Goal: a Debye temperature of 479.7 K (within 4.0 K) for NbCoGe (half-Heusler), to be reached by adjusting the share of Ge replaced by Si. All runs used PBEsol in VASP. Settings available for the runs: 0, 25, 50, 75 and 100 %. Nothing in between could be run.

A first calculation at 75 % gave 534.0 K.

Since the value was too high and one run gave no direction, the next run was placed at 25 %. Result: 496.9 K.

Fitting a straight line to the last two runs gave about 2 %. The closest setting on hand, 0 %, was run next and gave 479.8 K.

The result lay within the tolerance, so the search stopped there.